**Adjustment of share of Pd replaced by Pt to reach a set longitudinal speed of sound for Pd (fcc)**

This search determined the share of Pd replaced by Pt at which the longitudinal speed of sound of Pd (fcc) equalled 4.383 km/s within 0.020 km/s, using PBEsol in Quantum ESPRESSO. Only the settings 0, 25, 50 and 75 % were open to calculation.

The search began at 50 %, where the calculation gave 4.519 km/s. With the result too high and no direction yet known, the next run was placed at 0 %. It gave 4.787 km/s. The straight line through the two most recent results crossed the target near 75 %. At 75 %, the nearest available setting, the result was 4.370 km/s. This lay within the tolerance, and no further settings were tried.